### Search for a wanted Debye temperature among crystals that contain germanium

Among 14 crystals that contain germanium, the task is to find one with a Debye temperature of 457.2 K, within 20.0 K. The Debye temperature is calculated with MACE-MPA-0+D3(BJ) in MACE 0.3.16, one candidate at a time. The known mean atomic mass of all candidates is listed below.

```
candidate,structure,mean atomic mass (u)
Ge2SnS6,C2,50.7
Be2SiGeAs3P,P1,46.8
ZrSi2Ge4SnO16,Cm,33.9
TiZn2GeO6,R3,34.7
ZnCdGeO4,Pmma,44.9
CdCu2GeTe4,I-4,102.8
Mg2SiGeO6,C2/m,24.5
ScNbSiGeO8,I-4m2,30.5
HfIn4Si2GeO14,Cm,45.0
Zn2Cd2GeSnO8,Pmm2,48.2
Zn4SiGeO8,I-4,35.0
Ti4Ni4Si3Ge,P-43m,48.6
TiSi2GeN4O2,P1,26.5
Be2SiGeAs4,I-4,52.3
```

Since earlier results for crystals that contain germanium mostly pair a higher mean atomic mass with a lower Debye temperature, the mean atomic mass of each candidate serves as a guide to its Debye temperature.

Starting with Be2SiGeAs3P, the calculated Debye temperature is 417.1 K.

Since the value is too low, the next choice is ZnCdGeO4, with a lower mean atomic mass of 44.9 u. The result is 433.2 K.

That is too low. A candidate with a lower mean atomic mass is needed, so Zn4SiGeO8 (35.0 u) comes next and gives 412.0 K.

With Zn4SiGeO8, the value moved away from the target despite the rule of thumb, so the mean atomic mass is not the whole story. The search carries on from here. Since the value is too low, the next choice is ScNbSiGeO8, with a lower mean atomic mass of 30.5 u. The result is 620.3 K.

The result is above the target. We therefore move to a crystal with a higher mean atomic mass, namely TiZn2GeO6 (34.7 u), which gives 467.8 K.

This is the crystal the search was looking for.